The question is which of 12 crystals that contain gallium has a band gap of 1.57 eV, within 0.10 eV. We calculate the band gap with GLLB-SC in GPAW, one candidate at a time. Before these calculations, the crystal structures had already been relaxed with PBEsol. For each candidate the mean atomic mass is already available, as listed below.

```
candidate   structure  mean atomic mass (u)
MgGa2GeN4         I-4                 36.55
Al2GaIn2P5         Cm                 50.82
Sc2GaN3         P-3m1                 33.61
Ga8SbAs6P        Pmm2                 72.50
Zn2GaAgO4        P2/m                 46.54
Ga2Se3         P6_122                 75.27
Ga3InAs2P2       Pmm2                 66.97
Ga3AlN4            Cc                 36.52
AlGaB2N4         P3m1                 21.79
AlGaIn2As4         Cm                 78.25
GaIn4P5          Imm2                 68.39
AlGa2InP4       P-4m2                 50.64
```

We can lean on what is known for crystals that contain gallium. There, those with a higher mean atomic mass have mostly shown a smaller band gap, and this guides the choice.

So we try Sc2GaN3 first, and the band gap is 2.29 eV. Since that's too high, we look for a higher mean atomic mass. For Zn2GaAgO4 the mean atomic mass is 46.54 u, and the result is 1.58 eV. So this crystal is the match, and the search ends after two runs.